For BP (P-6m2), runs with rev-vdW-DF2 in VASP search for the biaxial strain in the (0001) plane that brings the volume per atom to 15.6 Å³, within 0.1 Å³. Sampling is restricted to -2, -1, 0, +1 and +2 %, with nothing in between.

At 0 %, the first run gives 16.0 Å³.

Next is -2 %, chosen because stretching a crystal usually gives it more volume and the value so far is too high. It gives 15.3 Å³.

A straight line through the last two runs reaches the target at about -1.1 %. The nearest available setting, -1 %, gives 15.6 Å³.

The target of 15.6 Å³ is met within the tolerance, and the search is complete after three runs.